The question addressed here is which of 10 films with (010) faces that contain silicon has a work function of 3.5 eV, within 0.1 eV. The work function is calculated with PBE in GPAW 26.7.0, one candidate at a time.

The table below gives, for each candidate, the mean nearest-neighbour distance from earlier calculations.

| candidate | crystal structure | film | mean nearest-neighbour distance (Å) |
|---|---|---|---|
| HfTiSi2(010) | – | 8 Å, Hf at the surface | 2.6475 |
| PtSi(010) | Pnma | 7.3 Å | 2.3963 |
| HfTiSiC(010) | Pmc2_1 | 14.4 Å | 2.2521 |
| Si2Ge2SnC(010) | Imm2 | 7.8 Å | 2.2387 |
| TiTaSi2(010) | Cmmm | 11.4 Å | 2.5884 |
| BaScSiGe(010) | Amm2 | 6.4 Å | 2.7369 |
| WSiGe(010) | Cmmm | 4.0 Å | 2.5733 |
| TiTaSi4(010) | P2_1/m | 3.6 Å | 2.4640 |
| W3Si5Ge(010) | Fmm2 | 20.7 Å | 2.5758 |
| SiGe2Pb(010) | Pmn2_1 | 8.5 Å | 2.4866 |

Within films with (010) faces that contain silicon, earlier results show a smaller work function mostly accompanying a larger mean nearest-neighbour distance, which guides the selection.

A first calculation for WSiGe(010) yields 4.5 eV. As the value exceeds the target, the next candidate is chosen with a larger mean nearest-neighbour distance. This is BaScSiGe(010) (2.7369 Å), which yields 3.1 eV. A straight line through the last two results puts the target at a mean nearest-neighbour distance of about 2.6902 Å. HfTiSi2(010) comes nearest among those left, at 2.6475 Å. It gives 3.6 eV. The result matches the target of 3.5 eV, so this is the crystal that was looked for.